This section follows a search for the biaxial strain in the (001) plane at which the density of Ti2NbAl9 (C2/m) equals 3.72 g/cm³ within 0.01 g/cm³, using PBEsol in VASP. The calculations can only be run at the following settings: 0, +1, +2 and +3 %.

Our first run is at +3 %. It gives 3.67 g/cm³.
As stretching a crystal usually lowers its density, and the present value is too low, the search moves towards +1 %. With this setting we obtain 3.77 g/cm³.
A linear estimate based on the last two runs places the target at roughly +2.0 %. At +2 %, the closest setting we can use, the result is 3.72 g/cm³.
This agrees with the target within the tolerance, which concludes the search.